The lattice parameter b of Ga2SbAs (R3m) as a function of share of Ga replaced by Al

We look for the share of Ga replaced by Al that brings the lattice parameter b of Ga2SbAs (R3m) to 4.190 Å, to within 0.001 Å, calculating with PBEsol in VASP 6.6.1. Only the settings 0, 12.5, 62.5, 75 and 100 % were available for the calculations.

The first run, at 12.5 %, gives 4.171 Å. The result falls short of the target, and one run gives no direction, so the next run is at 0 %. It gives 4.170 Å. The step went in the wrong direction. We turn around and run at 75 %, which gives 4.185 Å. Still short of the target after a step in the right direction, we move on to 100 % and get 4.190 Å. This run, at 100 %, gives 4.190 Å and meets the target, so we stop after four runs.